Choice of biaxial strain in the (001) plane for a target minimum direct gap in GaP (zinc blende)

We look for the biaxial strain in the (001) plane at which GaP (zinc blende) has a minimum direct gap of 1.97 eV, within 0.02 eV. The runs use LDA in ABINIT 10.8.3. Admissible settings: -2.4, -1.2, 0, +1.2 and +2.4 %. No intermediate values can be computed.

The first run, at 0 %, gives 1.89 eV. The value lies below the target. With only one run, the direction is unknown, so +2.4 % is tried next. It yields 1.51 eV. Since the last step increased the distance to the target, -2.4 % is tried next. The result is 2.01 eV. The results at -2.4 % and 0 % bracket the target. A run at -1.2 %, which lies between them, gives 1.96 eV. The result lies within the tolerance, and the search stops here, after four runs.